We search 15 crystals of space group P3m1 for a density of 3.9 g/cm³, within 0.3 g/cm³. Each candidate is calculated in turn with PBEsol in VASP 6.6.1. Known values of the mean atomic mass for all candidates:

```
candidate	mean atomic mass (u)
Ti3VAl2C2	34.07
Zn2CdTeS2	72.48
Ga3BAs4	64.96
ZnGeO2	42.50
Al2GaB3N6	20.01
Al3Bi2As	95.64
AlIn2AsP2	65.58
MgGeSbN	58.18
InNi2CuBi	100.95
AlB5N6	13.76
NaYSO	39.99
InCu3Au3Sn5	124.16
ScGaIn2P4	58.53
CeScO3	46.61
InB2SbP2	53.36
```

For crystals of space group P3m1, a higher mean atomic mass mostly goes with a higher density. The choice of candidate follows this.

We start with ZnGeO2, which gives 5.0 g/cm³. This is too high. A crystal with a lower mean atomic mass is next: Al2GaB3N6, with 20.01 u. It gives 4.0 g/cm³. This meets the target of 3.9 g/cm³. The search ends here.